Finding a target electron affinity among films with (10-10) faces

The question here was which of the 8 films with (10-10) faces reaches an electron affinity of 5.16 eV to within 0.05 eV. I used PBE+D3(BJ) in SIESTA 5.4.2 and calculated the candidates one after the other. All structures were taken from an earlier relaxation with PBEsol. For each candidate, the band gap is known from earlier calculations, as shown in the following table.

| candidate | crystal structure | film | band gap (eV) |
|---|---|---|---|
| CdSe(10-10) | wurtzite | 11.2 Å | 1.389 |
| AlInCu2O4(10-10) | P-3m1 | 8.0 Å | 0.522 |
| CdO(10-10) | wurtzite | 6.3 Å | 0.738 |
| GaSb(10-10) | wurtzite | 3.7 Å | 1.315 |
| In6SbAs2P3(10-10) | P31m | 6.4 Å | 0.908 |
| GaInO3(10-10) | P6_3/mmc | 11.5 Å | 1.048 |
| AlP(10-10) | wurtzite | 16.7 Å | 1.807 |
| ZnTe(10-10) | wurtzite | 7.4 Å | 2.090 |

For films with (10-10) faces, earlier results suggest that the electron affinity is mostly smaller when the band gap is larger. I used this rule to pick candidates. For ZnTe(10-10), the first candidate, I got an electron affinity of 3.03 eV. Because the result was too low, I looked for a smaller band gap and chose CdO(10-10) at 0.738 eV. I got 5.15 eV. So this is the crystal I was searching for, and I stopped at this point.